At which pressure does the mean nearest-neighbour distance of YS (rock salt) reach 2.750 Å, within 0.001 Å? This is answered here by calculations with PBE in CP2K. For reference, the available settings are 0, 0.5, 1 and 1.5 GPa, and no others.

Starting at 0 GPa, the calculation gives 2.764 Å. The value so far is too high. Since pressure usually brings the atoms closer together, the next run moves to 0.5 GPa, which gives 2.759 Å. A straight line through the last two runs reaches the target at about 1.40 GPa. The nearest available setting is 1.5 GPa, which gives 2.750 Å. The value is now close enough to 2.750 Å, and the search ends after three runs.